Which of the crystals of space group Imm2 has the wanted band gap

Here is how I searched 8 crystals of space group Imm2 for a band gap of 0.42 eV, within 0.08 eV. The runs used LDA in CP2K 2026.2, one candidate at a time. All crystal structures come from an earlier relaxation with r2SCAN. These are the known mean atomic masses of the candidates:

| candidate | mean atomic mass (u) |
|---|---|
| GaB2N3 | 22.2 |
| Al2Ga3P5 | 41.8 |
| YScGaN3 | 40.9 |
| AlGaTeS2 | 57.7 |
| Al2Ga3As5 | 63.8 |
| Cd5SeS4 | 76.9 |
| Ga2In3As5 | 85.9 |
| Al2Ga3N5 | 33.3 |

Earlier results for crystals of space group Imm2 show that those with a higher mean atomic mass mostly have a smaller band gap. I used that to pick the next candidate.

First up was GaB2N3. The result was 2.93 eV. That is too high, so I picked a crystal with a higher mean atomic mass: Cd5SeS4, at 76.9 u. It gave 0.58 eV. The last two results, on a straight line, call for a mean atomic mass near 80.6 u. Among the remaining crystals, Ga2In3As5 is closest with 85.9 u. Its result was 0.00 eV. The search came up empty after three runs. For a target of 0.42 eV, the results and the search rule say the mean atomic mass should lie between 76.9 u and 85.9 u. No untried candidate does. Cd5SeS4 was the closest, at 0.58 eV.